Target: a minimum direct gap of 0.98 eV (tolerance 0.10 eV) among 11 crystals that contain rubidium. I run LDA in SIESTA 5.4.2 on one candidate after another.

Earlier calculations give the following volume per atom for the candidates:

| candidate | volume per atom (Å³) |
|---|---|
| Rb3TaNb2O9 (Cm) | 12.83 |
| RbAlC2O6 (R-3) | 11.59 |
| Rb2SrSnIBr5 (Pmmm) | 39.03 |
| RbMg2AsSe (I-4m2) | 31.11 |
| RbAlO2 (Fd-3m) | 15.75 |
| RbNaPb2Cl6 (P4/mmm) | 33.97 |
| RbNaPb2Br6 (P4/mmm) | 38.77 |
| Rb2TaNbO6 (Fm-3m) | 12.76 |
| RbInTe2 (I4/mcm) | 33.64 |
| RbLiO (P6_3/mmc) | 14.46 |
| RbNaS (P4/nmm) | 25.85 |

In earlier results for crystals that contain rubidium, volumes per atom and minimum direct gaps mostly move in opposite directions, a larger volume per atom with a smaller minimum direct gap. That guides which candidate I try.

First candidate: RbNaPb2Br6. Its minimum direct gap comes out as 1.24 eV. Above target, so I go to Rb2SrSnIBr5, with a larger volume per atom of 39.03 Å³, and get 0.97 eV. This crystal meets the target of 0.98 eV, and the search is over.